Task: find the pressure at which the mean nearest-neighbour distance of Co2CuPtO4 (P2/c) reaches 1.890 Å, within 0.001 Å. Each trial is a PBEsol calculation in VASP 6.6.1. The settings that can be run are 0, 2, 4 and 6 GPa, and nothing in between.

A first calculation at 4 GPa yields 1.886 Å. So far the result is too low, and it is known that pressure usually brings the atoms closer together. The search therefore continues with 2 GPa and obtains 1.891 Å. That is close enough to 1.890 Å to lie within the tolerance, so the search stops after two runs. If one interpolates between the runs, 1.890 Å itself falls at about 2.40 GPa.